For GeC7 (P-43m), we seek the biaxial strain in the (001) plane at which the in-plane stress comes to -3.4 GPa within 0.8 GPa, using PBE calculations in GPAW 26.7.0. Calculations are available only at -1, -0.5, +0.5 and +1 %, so the answer must be chosen from these settings.

The search begins at +0.5 % with a value of 3.7 GPa. Because more stretching needs more tensile stress, a value that is too high calls for a move to -1 %. That setting gives -7.8 GPa. A linear estimate places the target at about -0.43 %. At -0.5 %, the nearest available setting, the result is -3.9 GPa. The result is within the tolerance, which ends the search after three runs.